For Ta3W3N4 (P4mm), we search for the strain along [110] under uniaxial stress that gives a transverse strain of 0.23 % within 0.02 %. The runs use PBEsol in SIESTA. Calculations are available only at -1, -0.5, +0.5 and +1 %.

At +0.5 %, the result is -0.11 %.

The value so far is too low. Since a crystal that is stretched in one direction usually shrinks across it, the next run uses -0.5 %. It gives 0.11 %.

A straight line through the last two runs reaches the target at about -1.05 %. The nearest available setting is -1 %. It gives 0.23 %.

The result lies within the tolerance. The search ends after three runs.